## Screening films with (110) faces that contain sulfur for a desired ionisation energy

The aim is to find, among 11 films with (110) faces that contain sulfur, one with an ionisation energy of 4.782 eV within 0.070 eV. Candidates are calculated one at a time with PBEsol in GPAW.

For each candidate, previous calculations provide the mean nearest-neighbour distance, as shown below.

| candidate | crystal structure | film | mean nearest-neighbour distance (Å) |
|---|---|---|---|
| HgS(110) | zinc blende | 16.6 Å | 2.51 |
| GePbSeS(110) | Pmn2_1 | 7.6 Å | 2.61 |
| KInS2(110) | I-42d | 5.1 Å | 2.62 |
| Pb3SeS2(110) | I4/mmm | 6.0 Å | 2.70 |
| Pb2SeS(110) | P4/mmm | 9.0 Å | 2.89 |
| HfSnS4(110) | Imma | 7.7 Å | 2.44 |
| BaS(110) | rock salt | 11.4 Å | 3.07 |
| KBiS2(110) | P4/mmm | 17.8 Å | 2.74 |
| Hg2SeS(110) | – | 9 Å, S at the surface | 2.53 |
| AgGaS2(110) | I-42d | 12.0 Å | 2.32 |
| Zn5Se3S2(110) | – | 10 Å, S at the surface | 2.34 |

Previous calculations on films with (110) faces that contain sulfur show a tendency for the ionisation energy to be lower when the mean nearest-neighbour distance is larger, and this informs the selection.

First, BaS(110) is calculated, giving 3.733 eV. As the value is below the target, KBiS2(110) is tried next, having a smaller mean nearest-neighbour distance (2.74 Å). It yields 4.312 eV. A straight line through the last two results puts the target at a mean nearest-neighbour distance of about 2.47 Å. Of the candidates left, HfSnS4(110) comes nearest (2.44 Å), and it gives 6.186 eV. This is too high, so a crystal with a larger mean nearest-neighbour distance is taken next: Pb3SeS2(110), whose mean nearest-neighbour distance is 2.70 Å. It gives 4.357 eV. The last two results, joined by a straight line, point to a mean nearest-neighbour distance near 2.64 Å. The closest remaining candidate, KInS2(110) (2.62 Å), gives 5.139 eV. Status: no match. Wanted mean nearest-neighbour distance: between 2.62 Å and 2.70 Å, as inferred from the results so far and the search rule. Untried candidates in that range: none. Closest result: KInS2(110), 5.139 eV.